# Looking for a target elastic constant C33 among crystals of space group I422

This search goes through 11 crystals of space group I422 to find one with an elastic constant C33 of 188 GPa, within 5 GPa. The elastic constant C33 is calculated for one candidate at a time, using PET-OMAD-S in UPET. For each candidate, the formation energy is already known from earlier calculations:

\begin{tabular}{lr}
\hline
candidate & formation energy (eV/atom) \\
\hline
Al4CuRh & -0.45 \\
Al4CuIr & -0.42 \\
KNaAl2Te4 & -0.70 \\
Al4CuRu & -0.33 \\
ZnAl4Pt & -0.36 \\
Ta4BC & -0.38 \\
Al4CuAu & -0.20 \\
In4CuAg & -0.02 \\
HgRhPb4 & 0.01 \\
Na4MgCu & 0.17 \\
ZnAl4Cu & -0.06 \\
\hline
\end{tabular}

Among crystals of space group I422, a higher formation energy has mostly gone together with a lower elastic constant C33 in earlier results, which helps guide the choice here. First up is In4CuAg, with an elastic constant C33 of 92 GPa. To bring the value up, we choose a crystal with a lower formation energy, namely Al4CuAu (−0.20 eV/atom). The result is 175 GPa. From the last two results, a straight line suggests a formation energy of about −0.23 eV/atom. Among the remaining crystals, Al4CuRu with −0.33 eV/atom is closest. It gives 170 GPa. The result for Al4CuRu went the wrong way, so the formation energy alone does not decide it. We continue with the search. Since that falls short, we go for a lower formation energy. ZnAl4Pt, with a formation energy of −0.36 eV/atom, gives 185 GPa. This crystal meets the target of 188 GPa within the tolerance, and the search ends.